Take Ca2Nb2O7 (Fd-3m). Which biaxial strain in the (110) plane gives it an in-plane stress of 1.46 GPa, to within 0.30 GPa? We'll find out by running MACE-MPA-0+D3(BJ) in MACE. Runs are possible at -1, -0.5, +0.5 and +1 %. That's the full list.

Let's begin at +1 %. We get 2.85 GPa. Right now we are too high. Here is the physics: more stretching needs more tensile stress. That points to +0.5 %. The result is 1.44 GPa. That is close enough to 1.46 GPa. The search is done after two runs.